Calculations with revPBE+D3(BJ) in VASP are used to identify, among 8 crystals of space group P6/mmm, a crystal with a density of 4.9 g/cm³, within 0.3 g/cm³. Candidates are taken one at a time. Known values of the mean atomic mass for all candidates are given in the table.

| candidate | mean atomic mass (u) |
|---|---|
| MgB2 | 15.3 |
| TiB2 | 23.2 |
| HfB2 | 66.7 |
| ZrB2 | 37.6 |
| GaIr3Si2 | 117.1 |
| TlBi2 | 207.4 |
| Ge | 72.6 |
| Ti | 47.9 |

The choice was guided by a trend found in earlier results for crystals of space group P6/mmm: where the mean atomic mass is higher, the density is mostly higher as well. The first calculation, for MgB2, yields a density of 2.8 g/cm³. The value falls short of the target. The next candidate therefore has a higher mean atomic mass: Ti, at 47.9 u, which gives 5.0 g/cm³. As the result lies within the tolerance, the search ended with this crystal.